Tuning the band gap of SiGe (zinc blende) through the thickness of a hydrogen-capped film with (110) faces

Calculations with CP2K, using LDA, are employed to determine the thickness of a hydrogen-capped film with (110) faces at which the band gap of SiGe (zinc blende) equals 0.76 eV to within 0.06 eV. Calculations are, however, available only at 3.9, 7.9, 11.8 and 15.7 Å, so the answer must be drawn from these settings alone.

The first run, at 3.9 Å, gives 2.21 eV.
At the extreme setting tried first, the value came out too high. This leaves only the settings on one side of it, and of these 11.8 Å is the next to be tried, yielding 0.94 eV.
The direction was correct and the distance insufficient. A run at 15.7 Å, further along, gives 0.80 eV.
This falls within the tolerance, and the search concludes after three runs.